# Tuning the density of AlIn2Sb2As (P3m1) by biaxial strain in the (0001) plane

Target: a density of 5.113 g/cm³ for AlIn2Sb2As (P3m1), within 0.010 g/cm³. Calculations with PBEsol in VASP 6.6.1 search over biaxial strain in the (0001) plane. Only the settings 0, +1, +2 and +3 % are available for runs.

The search starts at +2 % and gets 5.045 g/cm³. The current value is too low. As stretching a crystal usually lowers its density, the search steps to 0 % and obtains 5.185 g/cm³. The last two runs, joined by a straight line, point to about +1.0 %. +1 % is the closest available and gives 5.115 g/cm³. This is within tolerance of the target, 5.113 g/cm³, and the search ends after three runs.